We seek the biaxial strain in the (001) plane at which Si3N4 (I-43d) attains a band gap of 4.63 eV to within 0.01 eV, determining it through r2SCAN calculations in VASP. Calculations are available only at 0, +0.5, +1 and +1.5 %, so the answer has to be drawn from these settings.

The opening run is made at +1.5 % and returns 4.58 eV.

A value that is too low at the very end of the range leaves only the settings on one side to be tried, and the search accordingly moved to +1 %, where the result was 4.63 eV. This value is within the tolerance of the target, so no further runs were needed, and the search was complete after two runs.